Pressure required for a target lattice parameter c in Al3NiPt (P3m1)

A target lattice parameter c of 4.967 Å, with a tolerance of 0.006 Å, is set for Al3NiPt (P3m1). The required pressure is located by calculations with TPSS in VASP 6.6.1. Only the settings 0, 4, 8, 12 and 16 GPa are available for runs.

A value of 4.937 Å results from the initial run at 16 GPa. The value obtained so far is too low. Since pressure usually shortens the lattice parameters, 12 GPa was run next, and 4.964 Å was obtained. This lies within the tolerance of the target, and the search is stopped here.